# The share of Sc replaced by Li at which ScPd (CsCl type) attains a specified lattice parameter a

For ScPd (CsCl type), the question is which share of Sc replaced by Li yields a lattice parameter a of 2.998 Å, within 0.020 Å. The answer is sought through PBEsol calculations performed with VASP 6.6.1. Calculations are available only at the following settings: 0, 25, 75 and 100 %.

Starting at 0 %, the value obtained is 3.267 Å. An extreme setting was used for the first run, and the resulting value exceeded the target. The remaining settings all lie on one side of it. Of these, 75 % came next and gave 3.038 Å. Because the previous step fell short, the search proceeds further, to 100 %. The value obtained is 2.940 Å. The search ends without a suitable setting. Settings 75 % and 100 % are adjacent and bracket the target of 2.998 Å, but both results fall outside the tolerance. Of the two, 75 % comes closest, at 3.038 Å. A straight line between them would meet the target near 85 %.